Formation energy across crystals that contain phosphorus: search for a target value

Goal: a formation energy of -0.656 eV/atom (tolerance 0.030 eV/atom) among 12 crystals that contain phosphorus. Method: RPBE+D3 in GPAW 26.7.0, one candidate per run. The candidates and their known mean atomic mass are as follows.

```
candidate    structure  mean atomic mass (u)
BP                R-3m                  20.9
GaP        zinc blende                  50.3
Ga3As2P           Imm2                  65.0
InP               R-3m                  72.9
GaP          rock salt                  50.3
NaSrIn3P4        P-43m                  64.3
AlGaPN          Pmc2_1                  35.4
AlP        zinc blende                  29.0
SnPbP2            P3m1                  97.0
Al2PN             P3m1                  24.7
SiPbP2            P3m1                  74.3
GePbP2            P3m1                  85.4
```

Among crystals that contain phosphorus, earlier results indicate that a higher mean atomic mass usually comes with a higher formation energy. This tells me which candidate to try.

I started with Ga3As2P and obtained -0.386 eV/atom. The result is above the target. Next came AlGaPN, with a lower mean atomic mass of 35.4 u, which gave -0.543 eV/atom. To bring the value down, I picked Al2PN, with a lower mean atomic mass (24.7 u), and got -0.646 eV/atom. This is the crystal the search was meant to find, and no further candidates need checking.